Finding the share of S replaced by Se at which CuCSN (R3m) reaches a wanted lattice parameter a

At which share of S replaced by Se does the lattice parameter a of CuCSN (R3m) reach 3.7935 Å, within 0.0100 Å? We answer this with r2SCAN calculations in the unnamed code. Runs can be performed at 0, 25, 50, 75 and 100 %, but not at any intermediate setting.

We start at 100 %, which gives 4.0154 Å. The first run used an end setting of the range and gave a value that is too high, so only settings on one side remain. We therefore continue with 50 %, which gives 3.9004 Å. A linear estimate from the last two results points to about 4 %, so we run at 0 % and obtain 3.7878 Å. This lies within the tolerance, which completes the search.